Goal: find the biaxial strain in the (001) plane that gives BiBrO (Pnma) a density of 7.806 g/cm³, to within 0.010 g/cm³. Each run is a PBEsol calculation in VASP. Calculations exist for 0, +0.75, +1.5 and +2.25 % and for no other settings.

A first calculation at 0 % returns 7.884 g/cm³.

Because stretching a crystal usually lowers its density, a result that is too high calls for a move toward +0.75 %. That run gives 7.812 g/cm³. This lies within the tolerance of the target. The search took two runs.